The task is to find, among 12 crystals of three elements, a crystal whose effective electron mass is 1.34 mₑ, within 0.06 mₑ. Each candidate is calculated in turn with LDA as implemented in Quantum ESPRESSO. Relaxation of the crystal structures had been carried out earlier, with PBEsol. As a starting point, the table below gives the band gap of each candidate, taken from earlier calculations.

```
candidate	band gap (eV)
Ga4In3P7 (R3m)	0.61
Hf2TiO6 (P-3m1)	1.82
YBO3 (cubic perovskite)	3.10
SiP2O7 (P6_3/m)	6.00
Mg3CdS4 (P-43m)	2.49
ZrHf3O8 (P2_1)	3.77
BeTeO4 (I-4)	2.65
Al5SbAs4 (R3m)	0.54
MgSe2O5 (C2/c)	3.25
AlAgO2 (P6_3/mmc)	1.57
SrTiO3 (R3m)	1.89
B2CS (R3m)	0.79
```

For crystals of three elements, earlier results indicate that the effective electron mass is mostly larger when the band gap is larger. The search makes use of this.

A first calculation for AlAgO2 yields 0.52 mₑ. The value falls short of the target, so we turn to a larger band gap and calculate ZrHf3O8 (3.77 eV), which yields 1.33 mₑ. This crystal matches the target of 1.34 mₑ within the tolerance and is the one that was looked for.